Finding a crystal with a wanted formation energy among crystals that contain hafnium

We searched 12 crystals that contain hafnium for a formation energy of −1.7015 eV/atom within 0.1000 eV/atom, calculating one candidate at a time with MACE-MPA-0 in MACE.

Earlier calculations give the mean nearest-neighbour distance of each candidate:

```
candidate   structure  mean nearest-neighbour distance (Å)
HfAlWC            R3m                                 2.32
HfNbPb2O6        Pmm2                                 2.12
HfTiGe2          Cmmm                                 2.65
ZrHfO4           R-3m                                 2.20
Hf2Ge3O10        C2/m                                 1.93
Hf5Si3       P6_3/mcm                                 2.71
Hf5CN4           I4/m                                 2.25
ZrHfSi2        Pmc2_1                                 2.58
HfTi2Ge3O9     P4/mmm                                 2.07
HfCrC2         P4/mmm                                 2.20
Hf2Ta3V2C7        R3m                                 2.20
ZrHf2TiO8         I-4                                 1.98
```

Among crystals that contain hafnium, a larger mean nearest-neighbour distance has mostly gone with a higher formation energy in earlier results. The choice follows this.

The search begins with ZrHfSi2, at −0.8897 eV/atom. Above the target, hence HfAlWC next, whose mean nearest-neighbour distance of 2.32 Å is smaller. Result: −0.3661 eV/atom. HfAlWC took the value further from the target despite its mean nearest-neighbour distance, so the rule of thumb has limits here. We continue. Since the value is too high, we pick HfTi2Ge3O9 with its smaller mean nearest-neighbour distance (2.07 Å) and obtain −2.1546 eV/atom. A straight line through the last two results puts the target at a mean nearest-neighbour distance of about 2.13 Å. Closest among those left is HfNbPb2O6 (2.12 Å), which gives −2.4014 eV/atom. The result for HfNbPb2O6 went against the expected trend, so factors besides the mean nearest-neighbour distance matter. The search goes on. Since the value is too low, we pick Hf5CN4 with its larger mean nearest-neighbour distance (2.25 Å) and obtain −1.7057 eV/atom. That matches −1.7015 eV/atom within tolerance, and this crystal is the one looked for, found after five runs.